At which share of As replaced by Sb does AlIn4As2P3 (Cm) have a mean nearest-neighbour distance of 2.5315 Å? A deviation of up to 0.0030 Å is accepted. The search uses PET-MAD-S 1.6 calculations run in UPET. No runs can be made at settings other than 0, 25, 50, 75 and 100 %.

The first setting is 25 %. It yields 2.5377 Å.

The value is too high. A single run cannot show the direction. So a second run is made at 50 %, giving 2.5564 Å.

The last change made things worse. The next setting, 0 %, lies in the opposite direction. It gives 2.5307 Å.

This value is within the tolerance around the target of 2.5315 Å. The search is complete after three runs.

An exact 2.5315 Å would follow at roughly 2.9 %, by interpolation between runs.